The lattice parameter a of MgF2 (rutile) is to be brought to 4.65 Å, within 0.01 Å, by adjusting the pressure. Each run is a PBE calculation in SIESTA 5.4.2. Runs can be performed only at 0, 2, 4 and 6 GPa.

At 0 GPa, the starting point, the result is 4.72 Å. The search has so far produced a value that is too high. Because pressure usually shortens the lattice parameters, it proceeds to 4 GPa, where the result is 4.65 Å. That result lies within the tolerance, and the search is complete.